**Searching crystals with the Heusler structure for a target maximum zone-centre phonon frequency without LO shift**

This search goes through 8 crystals with the Heusler structure to find one with a maximum zone-centre phonon frequency without LO shift of 91.2 cm⁻¹ within 8.0 cm⁻¹. Candidates are calculated one by one using PBEsol in VASP.

Here are the mean nearest-neighbour distances of the candidates, all from earlier calculations.

| candidate | mean nearest-neighbour distance (Å) |
|---|---|
| Ni2PdSn | 2.602 |
| Ag2AuSn | 2.882 |
| RbKAu2 | 3.423 |
| LuTlCu2 | 2.810 |
| Ac2ZnPb | 3.452 |
| NbMn2Al | 2.567 |
| MgZnAg2 | 2.761 |
| NbAlOs2 | 2.672 |

For crystals with the Heusler structure, earlier results suggest that the mean nearest-neighbour distance and the maximum zone-centre phonon frequency without LO shift move in opposite directions: a larger mean nearest-neighbour distance mostly means a lower maximum zone-centre phonon frequency without LO shift. The choice of candidate follows this rule.

1. The search begins with Ni2PdSn. Its maximum zone-centre phonon frequency without LO shift is 224.4 cm⁻¹.
2. Too high. We pick Ag2AuSn, whose mean nearest-neighbour distance is larger at 2.882 Å, and obtain 130.4 cm⁻¹.
3. We are above the target. The next crystal, RbKAu2, has a larger mean nearest-neighbour distance (3.423 Å) and gives 107.5 cm⁻¹.
4. Since the result is too high, the next candidate should have a larger mean nearest-neighbour distance. We take Ac2ZnPb (3.452 Å) and get 90.8 cm⁻¹.

This is the crystal we were looking for, so the search stops here.